The aim is to find the biaxial strain in the (001) plane that brings the density of Cu3Se2 (P-42_1m) to 6.599 g/cm³ within 0.010 g/cm³, using PET-MAD-S 1.6 calculations performed in UPET. The available runs are restricted to the settings -1, 0, +1 and +2 %.

The search starts at 0 %, where the result is 6.675 g/cm³.
The last value was too high. Because stretching a crystal usually lowers its density, the search continued at +2 %, where the value is 6.562 g/cm³.
From the last two runs, a linear estimate puts the target at approximately +1.3 %. The next run is therefore at +1 %, the nearest setting available, and gives 6.619 g/cm³.
No available setting reproduces the target of 6.599 g/cm³ within the tolerance. It lies between the results for the neighbouring settings +1 % and +2 %, of which +1 % is closer, with 6.619 g/cm³. Linear interpolation between the two gives about +1.4 %.